This entry searches 15 crystals of space group P4/mbm for a density of states near the Fermi level of 0.84 states/eV per atom. A deviation of 0.02 states/eV per atom is accepted. Each candidate is calculated in turn with r2SCAN in the unnamed plane-wave code.

Earlier calculations provide the mean nearest-neighbour distance for all candidates. The table gives them.

| candidate | mean nearest-neighbour distance (Å) |
|---|---|
| Ti2TaSi2 | 2.5015 |
| Zr2TiSi2 | 2.5984 |
| Ti2PdSi2 | 2.4499 |
| Ti2WSi2 | 2.4665 |
| LiHg2Si2 | 2.5720 |
| Hf3Ge2 | 2.7011 |
| Th3Ge2 | 2.9693 |
| Ta2CrB2 | 2.1704 |
| Hf2TaSi2 | 2.5694 |
| Zr2TaSi2 | 2.5918 |
| Zr2NbSi2 | 2.5944 |
| La2InNi2 | 2.7971 |
| Ti2PtSi2 | 2.4489 |
| Sc2AlSi2 | 2.5459 |
| Hf3Si2 | 2.6211 |

Earlier results for crystals of space group P4/mbm show a trend. Those with a larger mean nearest-neighbour distance mostly have a higher density of states near the Fermi level. This guides the choice of candidate.

1. For Ta2CrB2, the first candidate, the density of states near the Fermi level is 0.27 states/eV per atom.
2. The result falls short. Next comes Hf3Si2, with a larger mean nearest-neighbour distance of 2.6211 Å. The calculation gives 0.63 states/eV per atom.
3. If the last two results are joined by a straight line, the target corresponds to a mean nearest-neighbour distance of roughly 2.8840 Å. Among those not yet calculated, Th3Ge2 (2.9693 Å) is nearest, and the result is 0.83 states/eV per atom.

This result meets the target of 0.84 states/eV per atom. The search ends with this crystal.